Here the question is which of 13 crystals of space group P3 that contain oxygen reaches a formation energy of −3.17 eV/atom within 0.08 eV/atom, answered by calculating one candidate at a time with r2SCAN in the unnamed plane-wave code. Each candidate's mean nearest-neighbour distance has been obtained in earlier calculations. The values are summarised in the following table.

```
candidate    mean nearest-neighbour distance (Å)
Ba2Sc3GaO8                                 2.036
Ba2Al3GaO8                                 1.913
Ba2AlGa3O8                                 1.948
Na6SO5                                     1.948
Ba2GaIn3O8                                 2.077
Ba2GaFe3O8                                 1.991
SrAlGaGe2O8                                1.800
Ba2Al3InO8                                 1.925
Na3S2O                                     2.081
Ba2ScAl3O8                                 1.921
K4TaSbO6                                   2.177
Ba2Al3FeO8                                 1.913
K4NbSbO6                                   2.168
```

For crystals of space group P3 that contain oxygen, earlier results indicate that the formation energy is mostly higher where the mean nearest-neighbour distance is larger. This relation was used to choose candidates.

Calculation starts with Ba2GaIn3O8, which gives −2.06 eV/atom. As the value is above the target, Ba2Al3GaO8 is chosen next for its smaller mean nearest-neighbour distance of 1.913 Å, and it gives −3.10 eV/atom. The search thus ends with this crystal, which meets the target within the tolerance.